Looking for the share of Cd replaced by Zn that gives Ga2Cd3GeO8 (Cm) a formation energy of -1.61 eV/atom (within 0.01 eV/atom). Using SevenNet-0 in SevenNet 0.13.0. The available settings are 0, 33.3, 66.7 and 100 %. Nothing in between can be run.

At 0 % the value is -1.42 eV/atom. The value from the first run was too high. That run was already at an end of the available settings. So the search moves to the one side left. Next is 33.3 %, with -1.50 eV/atom. By a straight line through the last two points, the target lies at about 79 %. The run at 66.7 %, the closest setting available, gives -1.53 eV/atom. Still short of target. Pushed on to 100 %. Result is -1.61 eV/atom. This is within the tolerance of the target. The search ends.

Here are the runs in the order they were done.

| share replaced (%) | formation energy (eV/atom) |
|---|---|
| 0 | -1.42 |
| 33.3 | -1.50 |
| 66.7 | -1.53 |
| 100 | -1.61 |